### Choosing from point defects in crystals that contain manganese by defect formation energy

The target is a defect formation energy of -1.55 eV, within 0.20 eV, among 12 point defects in crystals that contain manganese. Each candidate's defect formation energy is calculated in turn with PBE in VASP.

Below is the maximum shift of a host atom of each candidate, taken from earlier calculations.

| candidate | crystal structure | defect | max. shift of a host atom (Å) |
|---|---|---|---|
| Li2MnCl4 | I4/mmm | Cl vacancy (5-fold site), cell of 27 atoms | 0.30 |
| MnB2 | P6/mmm | C interstitial, cell of 25 atoms | 0.36 |
| MnPtSb | half-Heusler | Pt vacancy, cell of 23 atoms | 0.12 |
| Li2NbMn3O8 | C2/m | O vacancy (next to 1 Li and 3 Mn), cell of 27 atoms | 0.68 |
| MnNi | CsCl type | Ni-on-Mn antisite, cell of 32 atoms | 0.06 |
| MnGa2O4 | spinel | Mn vacancy, cell of 27 atoms | 0.24 |
| MnAl4Cu | I422 | Al-on-Cu antisite, cell of 24 atoms | 0.15 |
| Ti2MnNiO6 | R3 | Mn-on-Ni antisite, cell of 40 atoms | 0.04 |
| MnSnO3 | R-3 | O interstitial, cell of 41 atoms | 0.80 |
| Mn3Cd2O8 | P6_3mc | O vacancy (next to 1 Cd and 3 Mn), cell of 25 atoms | 0.33 |
| Mg3MnTe4 | P-4m2 | Te vacancy (next to 4 Mg), cell of 31 atoms | 0.65 |
| MnZn3 | Cu3Au type | H interstitial, cell of 33 atoms | 0.12 |

Earlier results for point defects in crystals that contain manganese point to a rule that holds for most of them: a larger maximum shift of a host atom goes with a higher defect formation energy. The candidates were picked on that basis.

The Ni-on-Mn antisite in MnNi comes first. The calculation gives -0.05 eV.

Above the target. The Mn-on-Ni antisite in Ti2MnNiO6 has a smaller maximum shift of a host atom, 0.04 Å, and gives -1.64 eV.

That meets the target of -1.55 eV, and the search stops after two runs.